For Fe2NiPd (P4/mmm), at which biaxial strain in the (001) plane does the density come to 9.150 g/cm³ within 0.005 g/cm³? This is settled by EAM calculations in LAMMPS. For reference, the available settings are -1.5, 0, +1.5 and +3 %, and no others.

Starting at 0 %, the result is 9.219 g/cm³. Current result too high. Physically, stretching a crystal usually lowers its density. That points towards +1.5 %, which returns 9.159 g/cm³. The value moved towards the target without reaching it, so we go further, to +3 %, and get 9.147 g/cm³. That is within the tolerance of the target, so the search stops here after three runs. Between the runs, an interpolation puts the exact value of 9.150 g/cm³ at about +2.62 %.